Finding the biaxial strain in the (001) plane that gives Li2AgSb (Cmcm) the wanted density

We want to find the biaxial strain in the (001) plane at which Li2AgSb (Cmcm) has a density of 4.827 g/cm³, within 0.008 g/cm³. The runs are done with PET-MAD-S 1.6 in UPET. Keep in mind that calculations are available only at 0, +0.8, +1.6 and +2.4 %, so the answer has to be one of these settings.

At +1.6 %, the first calculation yields 4.771 g/cm³.

So far the result is too low. Recall that stretching a crystal usually lowers its density. Following that, we try 0 % next and obtain 4.883 g/cm³.

Drawing a straight line through the last two results, we expect the target at about +0.80 %. The nearest setting we can use is +0.8 %, and it gives 4.827 g/cm³.

That is within the tolerance, which ends the search after three runs.